Question: which of 12 crystals of two elements has a quasiparticle mass enhancement of 1.526, within 0.010? The quasiparticle mass enhancement is calculated with PBEsol+DMFT in w2dynamics, one candidate at a time. Before these calculations, all structures had been relaxed with r2SCAN. DMFT describes the paramagnet at 600 K. Earlier calculations give the maximum lasting d-shell moment of each candidate:

\begin{tabular}{lrr}
\hline
candidate & structure & max. lasting moment of a d shell (μB) \\
\hline
VIr & P4/mmm & 0.32 \\
VW3 & Fm-3m & 0.06 \\
VGa & P4/mmm & 0.26 \\
Nb3Mo & Cmcm & 0.13 \\
Nb2Se5 & C2/m & 0.08 \\
PdGe & zinc blende & 0.00 \\
VS & NiAs type & 0.48 \\
TiSe2 & rutile & 0.04 \\
TiPd & Pmma & 0.31 \\
MoB2 & P6/mmm & 0.15 \\
Al5Ni & C2/m & 0.04 \\
V2C & CdI2 type & 0.10 \\
\hline
\end{tabular}

In earlier data on crystals of two elements, candidates whose maximum lasting d-shell moment is larger mostly also have a quasiparticle mass enhancement that is larger. The next pick relies on this. First candidate: Al5Ni, with 1.081. Below the target. A larger maximum lasting d-shell moment is needed, so VS comes next, with 0.48 μB. Its result is 1.525. This crystal meets the target. Done.